## Tuning of the transverse strain of Zr2SiGeO8 (P3) by strain along [11-20] under uniaxial stress

Sought is the strain along [11-20] under uniaxial stress at which Zr2SiGeO8 (P3) has a transverse strain of 0.45 %, within 0.04 %. Calculations with PBEsol in VASP 6.6.1 are used. Results can be obtained at -1.5, -0.75, +0.75 and +1.5 % and at no intermediate or additional settings.

The first run, at +1.5 %, gives -0.45 %. It is known that a crystal that is stretched in one direction usually shrinks across it. With the current value too low, +0.75 % was therefore chosen next, and -0.22 % was obtained. From a straight line through the last two results, the target is expected at about -1.43 %. The run at -1.5 %, the nearest possible, gives 0.42 %. With this, 0.45 % is matched within the tolerance after three runs, and the search is closed.

A complete list of the runs, in chronological order, is given below.

| strain (%) | transverse strain (%) |
|---|---|
| 1.5 | -0.45 |
| 0.75 | -0.22 |
| -1.5 | 0.42 |